To identify the biaxial strain in the (001) plane giving a volume per atom of 21.37 Å³ (tolerance 0.02 Å³) for ZnCu2GeSe4 (I-4), we performed PBEsol calculations in GPAW 26.7.0 at several settings. Runs are available at -2.25, -1.5, -0.75 and 0 % and at no other settings.

At 0 %, the calculated value is 21.49 Å³.

Because stretching a crystal usually gives it more volume, a result that is too high points towards −0.75 %. The calculation at that setting gives 21.37 Å³.

This lies within the tolerance, and the search ends here.